Calculations with LDA in Quantum ESPRESSO serve to find the biaxial strain in the (0001) plane at which the strain normal to the plane of ZrHfC2 (R-3m) equals 0.6 % within 0.1 %. No settings other than -2, -1, +1 and +2 % were accessible to the calculations.

Starting at -2 %, the result is 1.2 %.
It is known that a crystal that is stretched in a plane usually gets thinner across it. As the current value is too high, the next run uses +1 % and gives -0.6 %.
Drawn through the last two runs, a straight line meets the target at about -1.0 %. The next run is at -1 %, the nearest setting, and gives 0.6 %.
The search thus ends after three runs, the target of 0.6 % being met within the tolerance.